We have 14 crystals that contain copper and want the one whose mean nearest-neighbour distance is 2.12 Å, give or take 0.02 Å. Each candidate is calculated separately with SevenNet-0 in SevenNet.

The mean atomic mass of each candidate, known in advance, is listed here.

```
candidate              mean atomic mass (u)
Rb2CuAuO4 (Amm2)                       61.9
InCu2BTe4 (I-4)                        95.4
La2HfCuS6 (Fm-3m)                      71.2
AlCuAg (half-Heusler)                  66.1
NiCuSn2 (Pnnm)                         89.9
InCuSeS (I2_12_12_1)                   72.3
Ca2CuWO6 (Fm-3m)                       42.4
YVCoCu (Amm2)                          65.6
In4CuAg (I422)                        105.1
AlInCu2O4 (P-3m1)                      41.6
AlCu2Mo (F-43m)                        62.5
Cs2CuAuO2 (C2/m)                       93.1
Cu2HgSnS4 (I-4)                        71.8
CuPt (C2)                             129.3
```

For crystals that contain copper, previous results suggest that the mean atomic mass and the mean nearest-neighbour distance tend to rise together. So a candidate with a higher mean atomic mass is likely to have a larger mean nearest-neighbour distance as well.

1. I started with CuPt, which gives 2.65 Å.
2. To bring the value down, the next candidate needs a lower mean atomic mass. That is InCuSeS, with 72.3 u, which gives 2.41 Å.
3. Too high. A lower mean atomic mass should help, so AlInCu2O4 is next, with a mean atomic mass of 41.6 u, and it gives 1.92 Å.
4. A straight line through the last two results puts the target at a mean atomic mass of about 54.1 u. Of the remaining candidates, Rb2CuAuO4 comes nearest (61.9 u), and it gives 2.12 Å.

So this crystal is the one, found after four runs.